# Finding the thickness of a film with (11-20) faces at which Si3GeSnC3 (P3m1) has a given mean nearest-neighbour distance

We want the mean nearest-neighbour distance of Si3GeSnC3 (P3m1) to be 1.937 Å, within 0.003 Å. The question is which thickness of a film with (11-20) faces gives this. Calculations with PET-OMAD-S in UPET answer it. The allowed settings are 3.4, 5.1, 6.8 and 8.5 Å. We cannot run a calculation at any other setting.

We start at 3.4 Å. The result is 1.884 Å.

Step 2. The value from the first run is too low. That run used an end setting, so all remaining settings lie on one side of it. We take 6.8 Å next. The result is 1.935 Å. This meets the target of 1.937 Å within the tolerance. The search took two runs.